Selecting among sheets that contain selenium by electron affinity

Which of 11 sheets that contain selenium has an electron affinity of 5.27 eV, within 0.06 eV? The candidates were calculated one at a time with rSCAN in GPAW to answer this. The crystal structures used here had been relaxed beforehand with PBE+D3(BJ). Known from earlier work, the band gap of each candidate appears in the table below.

```
candidate,form,band gap (eV)
ZrHf3Se4S4,2 layers,0.825
ZrHfSe4,2 layers,0.614
HfSe2,"turned 180°, Se over a hollow",0.803
PtSnSe4,single layer,1.009
Bi2Se3,single layer,1.235
Cu2WSe2S2,single layer,1.586
ZrTeSe,3 layers,0.491
BiSbTeSe2,2 layers,0.750
WSe2,2 layers,1.394
MoSe2,single layer,1.622
InSe,single layer,2.007
```

The choice of candidates was guided by a trend seen earlier for sheets that contain selenium: where the band gap is larger, the electron affinity is mostly smaller. The search begins with InSe, which gives an electron affinity of 4.34 eV. Since the result lies below the target, the next candidate has a smaller band gap. It is Bi2Se3, at 1.235 eV, and it gives 4.99 eV. A linear estimate from the two latest results places the target near a band gap of 0.902 eV, so ZrHf3Se4S4, whose band gap of 0.825 eV is the closest among those remaining, is next. It gives 5.30 eV. The value is close enough to 5.27 eV to identify this crystal as the one sought, after three runs.